Which share of Ca replaced by Sr gives Ca3SbN (Pm-3m) the volume per atom we want?

Using LAK in VASP, I look for the share of Ca replaced by Sr at which the volume per atom of Ca3SbN (Pm-3m) equals 23.17 Å³, within 0.30 Å³. You can choose among 0, 33.3, 66.7 and 100 %, since these are the settings at which runs can be done.

I start at 100 % and get 28.68 Å³. Too high on the first run, at a setting that cannot be pushed further: so the remaining candidates all lie on one side. The next run uses 33.3 % and gives 25.22 Å³. That step was in the right direction, though too small. At 0 %, further along, I get 23.35 Å³. This is within the tolerance of the target, so I stop here after three runs.